The task is to find, among 8 bromine-doped crystals, one with a substitution energy of -0.8 eV to within 0.1 eV. I run SevenNet-0 in SevenNet for one candidate after another. From earlier calculations I already have the distance to the site's neighbours for every candidate:

```
candidate     crystal structure                      defect  mean distance to neighbours (Å)
Th2SeN2                  I4/mmm  Br-doped, cell of 25 atoms                            3.786
MgZn4Te5                    R3m  Br-doped, cell of 30 atoms                            2.868
Zn5Se2S3                    R3m  Br-doped, cell of 30 atoms                            2.646
Y2TaNbO8                     C2  Br-doped, cell of 24 atoms                            2.647
CdAg2SnSe2S2               Fmm2  Br-doped, cell of 32 atoms                            3.017
LaCl3                    P6_3/m  Br-doped, cell of 24 atoms                            3.393
SrS2                     I4/mcm  Br-doped, cell of 24 atoms                            2.738
PbO2                   P4_2/mnm  Br-doped, cell of 24 atoms                            2.716
```

The choice follows what earlier results show for bromine-doped crystals, namely that the substitution energy tends to fall as the distance to the site's neighbours rises.

1. The search begins with Br-doped MgZn4Te5. Its substitution energy is -0.4 eV.
2. That is too high, so I take a crystal with a larger distance to the site's neighbours next: Br-doped CdAg2SnSe2S2, whose distance to the site's neighbours is 3.017 Å. It gives -0.5 eV.
3. From the last two results, a linear estimate puts the target at a distance to the site's neighbours of about 3.464 Å. Among the remaining crystals, Br-doped LaCl3 is closest with 3.393 Å. It gives 0.5 eV.
4. The result for Br-doped LaCl3 moved away from the target, against the rule of thumb, so the distance to the site's neighbours is not all that counts. I continue the search. To bring the result down, we choose a crystal with a larger distance to the site's neighbours, Br-doped Th2SeN2 at 3.786 Å, which gives -0.8 eV.

The result lies within the tolerance, so this crystal is the one sought.